The task is to locate the biaxial strain in the (001) plane for which the minimum direct gap of MgZnAl4O8 (F-43m) equals 4.28 eV, with a tolerance of 0.01 eV. All runs use WC in SIESTA. The geometries come from an earlier relaxation with PBE. Calculations are available only at 0, +0.75, +1.5 and +2.25 %, so the question can be answered only for these settings.

The search begins at 0 %, where the result is 4.31 eV.

Because the opening run at the extreme end of the range already produced a value above the target, the search could move in one direction only. At +0.75 % the result was 4.24 eV.

The target 4.28 eV falls between the results for 0 % and +0.75 %, which are adjacent settings. Both miss the tolerance. Closest: 0 %, at 4.31 eV. A straight line between the two results crosses the target near +0.32 %.